At which pressure does the density of KLaZrTiO6 (P2/m) reach 5.40 g/cm³, within 0.01 g/cm³? Calculations with r2SCAN in the unnamed code answer this. Calculations can be done at 0, 1.5, 3, 4.5 and 6 GPa and at no other setting.

At 1.5 GPa, the first run gives 5.31 g/cm³. It is known that pressure raises the density. With the current value too low, the search continues at 3 GPa, which yields 5.36 g/cm³. The last two runs, joined by a straight line, point to about 4.2 GPa. At 4.5 GPa, the nearest setting available, the result is 5.40 g/cm³. With this value the target of 5.40 g/cm³ is met, and no further run is needed.